## Picking out one of the crystals of three elements by its effective hole mass

Suppose we want a crystal with an effective hole mass of 0.166 mₑ, give or take 0.040 mₑ, among 9 crystals of three elements. We calculate the effective hole mass of the candidates one by one with PBEsol+D3(BJ), using GPAW.

For each candidate, the minimum direct gap is known from previous calculations. These values are collected here.

```
candidate  structure  minimum direct gap (eV)
Al3Sb2As        P3m1                    0.526
CaMg2Sb2       P-3m1                    1.439
MgHgS2         P-4m2                    1.189
NaICl2          R-3m                    2.195
AlGa5P6         C222                    1.508
LiAlO2          R-3m                    6.599
AlGa2P3         P3m1                    1.972
Al3AsP2         P3m1                    2.385
GePbC2         P-4m2                    0.585
```

Earlier results for crystals of three elements show that those with a larger minimum direct gap mostly have a larger effective hole mass. We used this to guide our choice of candidates. The first candidate is Al3AsP2, and its effective hole mass comes out as 0.312 mₑ. That is too high. The next candidate should have a smaller minimum direct gap, so we choose AlGa2P3, with 1.972 eV, and obtain 0.246 mₑ. From a linear estimate based on the last two results, a minimum direct gap of about 1.471 eV should reach the target. The best match left is CaMg2Sb2, at 1.439 eV, which gives 0.212 mₑ. A linear estimate from the last two results points to a minimum direct gap of roughly 0.718 eV. Among the crystals not yet calculated, GePbC2 is nearest at 0.585 eV, and we obtain 0.150 mₑ. This is the crystal we were looking for, so the search ends here after four runs.